Adjusting strain along [0001] under uniaxial stress to reach a set basal-plane Drude plasma energy in Y2C (R-3m)

The aim was to find the strain along [0001] under uniaxial stress at which the basal-plane Drude plasma energy of Y2C (R-3m) reached 2.511 eV, within 0.030 eV. Calculations with r2SCAN in the unnamed plane-wave code were used to answer this. The workflow allowed runs at -3, -1.5, 0, +1.5 and +3 % and at no other settings.

A first calculation was made at +1.5 %. The result was 2.740 eV. Being too high, the first result alone did not indicate which way to move. A second run at 0 % gave 2.647 eV. Following a straight line through the last two points, the target was expected at about -2.2 %. The next run, at -1.5 %, gave 2.497 eV. With the result within the tolerance around the target of 2.511 eV, the search was complete after three runs.